Matching a set surface energy among films that contain gallium

Among 9 films that contain gallium, the search looks for a surface energy of 1.48 J/m², within 0.04 J/m². Each candidate is calculated in turn with PBEsol in the unnamed code. For each candidate, the mean nearest-neighbour distance from earlier calculations is as follows.

| candidate | crystal structure | film | mean nearest-neighbour distance (Å) |
|---|---|---|---|
| GaMo4Se8(001) | F-43m | 5.1 Å | 2.44 |
| GaInAsP(010) | Cm | 8.1 Å | 2.42 |
| Na2GaCoO4(010) | C2/m | 4.4 Å | 1.96 |
| GaIn2Sb3(11-20) | P3m1 | 4.5 Å | 2.70 |
| GaAlSb2(110) | I-42d | 8.7 Å | 2.64 |
| Al2GaInN4(100) | I-4 | 9.1 Å | 1.87 |
| AlGa2In3P6(100) | C2 | 18.0 Å | 2.40 |
| Ga4SbAsP2(11-20) | R3m | 6.0 Å | 2.41 |
| Sr2GaSbO6(100) | I4/m | 8.3 Å | 2.02 |

The choice is guided by earlier results for films that contain gallium: where the mean nearest-neighbour distance is larger, the surface energy is mostly lower.

The search starts with AlGa2In3P6(100), which gives 0.75 J/m². Below the target. A smaller mean nearest-neighbour distance is tried with Sr2GaSbO6(100) (2.02 Å), which gives 1.23 J/m². Too low. Next comes Na2GaCoO4(010), with a smaller mean nearest-neighbour distance of 1.96 Å, giving 1.50 J/m². This crystal is the one looked for, found after three runs.